How to pick, from crystals of space group Amm2, a crystal with a chosen minimum direct gap

Which of 9 crystals of space group Amm2 has a minimum direct gap of 1.098 eV, within 0.070 eV? We calculate the minimum direct gap with PBE in VASP, one candidate at a time. From earlier calculations, we already know the formation energy of each candidate. They are listed here.

```
candidate   formation energy (eV/atom)
CsLuTi2O6                       -2.875
Zr2HfTiO8                       -3.295
Sr2ZrPbO6                       -2.446
Zr2TiPb3O9                      -2.432
Li2NbSbO6                       -1.948
K6SbPTe8                        -0.638
TiPbS3                          -0.839
LaTaPb2O6                       -2.279
Zr2HfSnO8                       -2.957
```

A useful pattern from earlier results: among crystals of space group Amm2, a higher formation energy mostly comes with a smaller minimum direct gap. We will use this as a guide.

Our first calculation is for Li2NbSbO6, with a result of 1.537 eV.

Too high. The next candidate should have a higher formation energy, so we take TiPbS3, at -0.839 eV/atom, and get 1.071 eV.

We are now close enough to the target of 1.098 eV, and this crystal is the one we wanted.